The target for SiGeSn (Cm) is a density of 4.56 g/cm³, within 0.01 g/cm³. The setting to find is the biaxial strain in the (001) plane, and PBE calculations in VASP are used for it. The available settings are -1.6, -0.8, 0, +0.8 and +1.6 %, and no others.

At -1.6 %, the result is 4.72 g/cm³. So far the result is too high. We know that stretching a crystal usually lowers its density. That points to -0.8 %, which gives 4.67 g/cm³. A linear estimate from the last two points puts the target near +0.96 %. We run the closest available setting, +0.8 %, and get 4.56 g/cm³. That is within the tolerance, so the search stops here.